The question is which pressure brings the volume per atom of LuPO4 (I4_1/amd) to 10.731 Å³, within 0.040 Å³. Calculations with PBEsol in VASP answer it. The available settings are 0, 3, 6 and 12 GPa. No others can be run.

Starting at 0 GPa yields 11.451 Å³. So far the result is too high. Since pressure lowers the volume per atom, the next setting is 6 GPa. It gave 11.052 Å³. A straight line through the last two runs reaches the target near 10.8 GPa. The nearest available setting is 12 GPa. It gives 10.729 Å³. This is within the tolerance. The search ends.